Aim: find the pressure at which GaInN2 (P3m1) has a mean nearest-neighbour distance of 1.983 Å (tolerance 0.002 Å). Method: PBE, run in Quantum ESPRESSO 7.5. Possible settings for the runs: 0, 2, 4, 6 and 8 GPa only.

At 0 GPa the result is 2.016 Å. 4 GPa next, because the value is too high and pressure usually brings the atoms closer together. Result: 1.999 Å. Drawing a straight line through the last two points puts the target near 7.8 GPa. The closest setting on offer is 8 GPa. Result: 1.984 Å. This is close enough to 1.983 Å, so the search ends here, after three runs.